This search covered 12 crystals that contain beryllium and sought a mean nearest-neighbour distance of 1.75 Å, within 0.03 Å. Each candidate was calculated individually with MACE-MPA-0 using MACE 0.3.16. For all candidates, the mean atomic mass was available beforehand and is listed below.

```
candidate         mean atomic mass (u)
BeGeN2 (I-42d)                      27
Zn2Be2Te3S (Cm)                     70
BeSiCO (Pm)                         16
BeCd3O4 (Cm)                        51
Be2Al3GaO8 (Pm)                     21
MgBeHgS3 (P3m1)                     55
BeAl2O4 (Pnma)                      18
ZnBe5O6 (Cm)                        17
SrBeO2 (Cmcm)                       32
Zn2Be (Amm2)                        47
Be4TeS7 (F-43m)                     32
TiBe (CsCl type)                    28
```

Candidates were chosen according to earlier findings for crystals that contain beryllium, in which a higher mean atomic mass mostly accompanied a larger mean nearest-neighbour distance.

We began with MgBeHgS3, which gave 2.30 Å. This result was too high, so a crystal with a lower mean atomic mass was taken next: BeGeN2, with 27 u, gave 1.81 Å. A linear estimate from the last two results indicated a mean atomic mass of about 24 u. The nearest remaining candidate, Be2Al3GaO8 (21 u), yielded 1.72 Å. This crystal was accordingly the one sought, and no further candidates were examined after three runs.